The lattice parameter a of Ga3AsP2 (Cm) is to be brought to 13.38 Å, within 0.01 Å, by varying the share of Ga replaced by Hg. Each run is a GFN1-xTB calculation in tblite 0.8.0. The accessible settings are limited to 0, 5.56, 8.33 and 16.67 %.

First run: 8.33 %, giving 13.44 Å.

This is too high, and one run does not show which way to go. A second run at 5.56 % gives 13.39 Å. The result is close enough to 13.38 Å, and the search is complete after two runs.